Task: find the biaxial strain in the (0001) plane that brings the mean nearest-neighbour distance of AlBN2 (R3m) to 1.6383 Å (tolerance 0.0006 Å). Method: PET-MAD-S 1.6, program: UPET. The set of settings for which results can be obtained is limited to -1, -0.5, 0, +0.5 and +1 %.

The search begins at +0.5 %, where the value is 1.6453 Å. The value so far is too high. Since stretching a crystal usually moves its atoms apart, the next run uses −0.5 %. It gives 1.6397 Å. Since the last step fell short, −1 % is tried next. The result is 1.6368 Å. No setting meets the tolerance. The target 1.6383 Å lies between the results for −1 % and −0.5 %, which are neighbours, but neither result is close enough. The closest is −0.5 %, with 1.6397 Å. A straight line between the two results reaches the target at about −0.74 %.